The task is to find the biaxial strain in the (010) plane at which SnSiO4 (C2) has a band gap of 2.396 eV, to within 0.010 eV. I use PBE in GPAW for the runs. In this workflow I am limited to the settings -2.4, -1.2, 0, +1.2 and +2.4 %.

The run at 0 % comes first and gives 2.456 eV. That is too high, and one run does not tell me which way to go, so I make a second run at +1.2 %. It gives 2.403 eV. This result is close enough to the target of 2.396 eV, and I end the search after two runs.